Finding a crystal with a given work function among films that contain tin

This record follows a search through 9 films that contain tin for a work function of 4.80 eV, within 0.05 eV. Each candidate is calculated in turn with PBEsol, using GPAW 26.7.0.

For each candidate, the mean nearest-neighbour distance from earlier calculations is as follows.

```
candidate        crystal structure                    film  mean nearest-neighbour distance (Å)
CuAgSn(100)                 I4/mmm                   8.2 Å                                2.626
Na2AlSi2Sn(100)                  –  8 Å, Sn at the surface                                2.719
Fe3Sn(110)                   Fm-3m                   8.4 Å                                2.491
LiMgPdSn(110)                F-43m                   6.8 Å                                2.706
Ta2AlGa4Sn(100)                  –  8 Å, Sn at the surface                                2.700
MnSn2(101)                  I4/mcm                   8.2 Å                                2.655
ScCoSn(110)                   Fmmm                   6.8 Å                                2.538
Li2Sn5(100)                 P4/mbm                  10.2 Å                                2.963
Si3SnC4(11-20)                P3m1                   4.8 Å                                1.856
```

We rely on a trend seen in earlier results for films that contain tin. Those with a larger mean nearest-neighbour distance mostly have a smaller work function. For the first candidate, ScCoSn(110), the work function comes out as 3.62 eV. The value lies below the target. The next candidate, Si3SnC4(11-20), has a smaller mean nearest-neighbour distance of 1.856 Å and yields 5.03 eV. The result lies above the target, so the search moves to a larger mean nearest-neighbour distance. Fe3Sn(110), at 2.491 Å, gives 4.61 eV. The search ends here without a match. Judging by the results so far and the rule that guided the search, the crystal we are looking for should have a mean nearest-neighbour distance between 1.856 Å and 2.491 Å, but none of the candidates not yet computed falls in that range. The closest result came from Fe3Sn(110), at 4.61 eV.